Using Quantum ESPRESSO 7.5 with PBEsol, we search for the biaxial strain in the (0001) plane at which the volume per atom of Sc4AlN5 (R-3m) equals 10.2 Å³ to within 0.1 Å³. Calculations can be run only at the settings -2.4, -1.2, 0, +1.2 and +2.4 %.

We start with +2.4 % and obtain 11.0 Å³. We know that stretching a crystal usually gives it more volume. With the current value too high, this points to +1.2 % as the next setting, and the run there gives 10.8 Å³. A linear estimate from the last two runs points to about -2.4 %. The nearest setting we can use is -2.4 %, and it gives 10.2 Å³. This is within the tolerance, so the search ends here.